At which share of Te replaced by Se does the lattice parameter c of LiZnPTe4 (I-4) reach 9.566 Å, within 0.040 Å? Calculations with rev-vdW-DF2 in CP2K 2026.2 answer this. Calculations are available only at 0, 50, 75 and 100 %.

First run: 50 %, with 9.932 Å.

The result exceeds the target, and one run cannot show the way, so a run at 100 % follows. It yields 9.577 Å.

The target 9.566 Å is met within the tolerance, which ends the search after two runs.